### Mean nearest-neighbour distance of Nb2WMoSe2S6 (single layer) as a function of biaxial strain in its plane

Problem: at which biaxial strain in its plane does the mean nearest-neighbour distance of Nb2WMoSe2S6 (single layer) reach 2.429 Å, within 0.001 Å? Calculations with GFN1-xTB in tblite answer this. Admissible settings: -0.75, 0, +0.75 and +1.5 %. No intermediate values can be computed.

The first run, at 0 %, gives 2.425 Å.

With the value too low, the next setting is chosen on the side indicated by physics: stretching a crystal usually moves its atoms apart. This gives +0.75 %, with the result 2.428 Å.

The deviation from the target 2.429 Å is within the tolerance. The search ends here.